**Target net spin moment per atom for NiCu (R-3m): search over thickness of a film with (11-20) faces**

The thickness of a film with (11-20) faces is sought at which NiCu (R-3m) has a net spin moment per atom of 0.222 μB, to within 0.005 μB. The net spin moment per atom is calculated with PBE using GPAW. Calculations are available only at the following settings: 3.8, 5, 6.3 and 7.5 Å.

At 6.3 Å, the first run yields 0.195 μB.

Too low so far. The direction cannot be inferred from a single run, so the next run is at 5 Å, with a result of 0.224 μB.

The deviation from the target is within the tolerance. The search therefore ends.